Target: a density of 3.036 g/cm³ for NaF (rock salt), within 0.010 g/cm³. Setting: pressure. Method: PBEsol in VASP 6.6.1. For this, the options are 0, 1.5, 3, 4.5 and 6 GPa, with nothing outside that list.

First up is 0 GPa, giving 2.813 g/cm³. So far the result is too low, and pressure raises the density. That points to 1.5 GPa, and the run there gives 2.894 g/cm³. Drawing a straight line through the last two results puts the target near 4.1 GPa. We run the nearest available setting, 4.5 GPa, and get 3.035 g/cm³. This result is within tolerance, and the search is done.

The table below lists every run described above, in the order in which it was made.

| pressure (GPa) | density (g/cm³) |
|---|---|
| 0 | 2.813 |
| 1.5 | 2.894 |
| 4.5 | 3.035 |